The task is to find the share of In replaced by Al that brings the formation energy of In8Sb7As (Fmm2) to -0.1502 eV/atom, within 0.0030 eV/atom. Each run uses PET-OMAD-S in UPET. Runs are possible at 0, 25, 50, 87.5 and 100 % only.

Starting at 50 %, the calculation gives -0.1094 eV/atom. This is above the target. One run does not show which way to move, so a second run follows at 87.5 %. It gives -0.1390 eV/atom. The step went the right way and stopped short, so the run at 100 %, further along, follows and gives -0.1499 eV/atom. This result is close enough to -0.1502 eV/atom, and the search ends after three runs.